Target: a minimum direct gap of 2.89 eV for SiGe3O8 (P2/m), within 0.03 eV. To get there, the biaxial strain in the (100) plane is changed and each run is calculated in VASP 6.6.1 with r2SCAN. Runs can be done only at -1, 0, +1 and +2 %.

Starting at 0 %, the calculation gives 3.07 eV. The value is above the target. To learn the direction, +1 % is tried next and gives 2.90 eV. Target reached, and the search ends after two runs.